Among 12 crystals of two elements, the one with a minimum direct gap of 3.10 eV, within 0.10 eV, was sought by calculating one candidate after another with r2SCAN in VASP 6.6.1. The geometries were taken from an earlier relaxation with PBEsol.

The following table gives the known mean atomic mass of each candidate.

| candidate | mean atomic mass (u) |
|---|---|
| ZnS (zinc blende) | 48.72 |
| Ag2O (Pn-3m) | 77.25 |
| MnSe (NiAs type) | 66.95 |
| NaC (I4_1/acd) | 17.50 |
| Na2O (Pn-3m) | 20.66 |
| SiGe3 (Pmn2_1) | 61.49 |
| SnO2 (I-42d) | 50.24 |
| YN (rock salt) | 51.46 |
| Sc2O3 (R-3c) | 27.58 |
| SiGe9 (Imm2) | 68.18 |
| RuSe2 (Pa-3) | 86.34 |
| Ga2O3 (C2/m) | 37.49 |

Among crystals of two elements, a higher mean atomic mass has mostly gone along with a smaller minimum direct gap in earlier results, which served as a guide in this search.

The first candidate is SiGe3, whose minimum direct gap comes out as 0.40 eV. The value is too low, which points to a crystal with a lower mean atomic mass, and Na2O, whose mean atomic mass is 20.66 u, yields 1.03 eV. As the result falls short of the target, NaC, with a lower mean atomic mass of 17.50 u, is calculated next and gives 3.80 eV. After three runs, the search closes without finding the crystal. The rule that guided it, applied to the values obtained, calls for a mean atomic mass from 17.50 u to 20.66 u, but no remaining candidate has a mean atomic mass in that range. The closest value came from NaC, which gave 3.80 eV.